Among 15 films with (11-20) faces, I look for an electron affinity of 4.358 eV within 0.090 eV. Each candidate is calculated in turn with SCAN in VASP. All structures were relaxed with r2SCAN prior to the calculations reported here.

The table gives the band gap of every candidate, as obtained in earlier calculations.

\begin{tabular}{lrrr}
\hline
candidate & crystal structure & film & band gap (eV) \\
\hline
B3AsP2(11-20) & P3m1 & 9.8 Å & 0.695 \\
Na2PtC2(11-20) & P-3m1 & 4.5 Å & 0.942 \\
Al4Sb3As(11-20) & R3m & 10.7 Å & 0.784 \\
MgZnO2(11-20) & P3m1 & 9.8 Å & 2.529 \\
Al2InSb3(11-20) & P3m1 & 8.9 Å & 0.966 \\
CdTe(11-20) & wurtzite & 6.9 Å & 2.077 \\
Zn2TeS(11-20) & R3m & 8.1 Å & 2.232 \\
AlGa2Sb2As(11-20) & P3m1 & 4.2 Å & 1.513 \\
CdHgS2(11-20) & R3m & 8.3 Å & 1.402 \\
GaInSb2(11-20) & R3m & 9.1 Å & 0.699 \\
HgSe(11-20) & wurtzite & 8.9 Å & 0.972 \\
MgCdTe2(11-20) & R3m & 11.4 Å & 2.112 \\
Al2O3(11-20) & R3m & 4.5 Å & 3.528 \\
KYS2(11-20) & R-3m & 6.1 Å & 2.186 \\
YH2Cl(11-20) & P6/mmm & 15.2 Å & 1.385 \\
\hline
\end{tabular}

Since earlier results for films with (11-20) faces mostly pair a larger band gap with a smaller electron affinity, I use the band gap to pick which candidate to try.

I begin with Na2PtC2(11-20) and find an electron affinity of 2.010 eV.

With the result below the target, I move to B3AsP2(11-20), whose band gap of 0.695 eV is smaller. The calculation gives 4.942 eV.

From a linear estimate based on the last two results, I expect the target near a band gap of 0.744 eV. The nearest remaining candidate is Al4Sb3As(11-20), at 0.784 eV, which yields 4.356 eV.

This crystal matches the target of 4.358 eV within the tolerance, so it is the one I was looking for. The search took three runs.